## Which of the crystals that contain bismuth has the effective electron mass we are after?

In this example we search 12 crystals that contain bismuth for one with an effective electron mass of 0.497 mₑ, within 0.020 mₑ. Each candidate's effective electron mass is calculated in turn with r2SCAN+D3(BJ) in the unnamed plane-wave code. The table below lists the minimum direct gap of each candidate, taken from earlier calculations.

```
candidate,structure,minimum direct gap (eV)
LaAl2BiO6,P-3m1,3.0
Li4TaNb2BiO12,R3,2.6
Bi3SbTe6,Cm,0.6
InBiTe3,R3m,1.1
Bi4Te3S3,P2/m,0.5
Bi4Sb2Te9,C2/m,0.6
BaBiAsO6,P312,2.3
Bi3SbTe3Se3,Cm,0.4
Bi4Te4SeS,P2/m,0.6
BiBr,C2/m,1.0
BiCl,C2/m,0.8
BiTeCl,P6_3mc,1.6
```

A helpful pattern from earlier results on crystals that contain bismuth is that a larger minimum direct gap usually comes with a larger effective electron mass. We follow it when choosing.

Our first calculation is for Bi3SbTe6, and it gives 0.124 mₑ. That is too low, so we pick a crystal with a larger minimum direct gap: InBiTe3, whose minimum direct gap is 1.1 eV. It gives 0.194 mₑ. We are below the target, so we go to BiTeCl, whose minimum direct gap is larger at 1.6 eV. This gives 0.215 mₑ. The result is below the target, so the next candidate should have a larger minimum direct gap. We choose BaBiAsO6, with 2.3 eV, and get 0.505 mₑ. This is within the tolerance, so this crystal is the one we were looking for.